Choice of share of Si replaced by C for a target lattice parameter c of Si (P4_32_12)

The lattice parameter c of Si (P4_32_12) should reach 5.218 Å, within 0.090 Å. The share of Si replaced by C needed for this is found by PBE calculations in VASP. Runs can be made at 0, 33.3, 58.3, 75 and 100 % and at no other settings.

We start at 100 % and obtain 4.683 Å. With the value of the first run too low at the extreme setting, the search can proceed in one direction only. It continues with 75 %, giving 4.940 Å.

Fitting a straight line to the last two runs puts the target near 48 %. At 58.3 %, the nearest available setting, the result is 5.171 Å. The result meets the target of 5.218 Å within tolerance, so the search stops here, after three runs.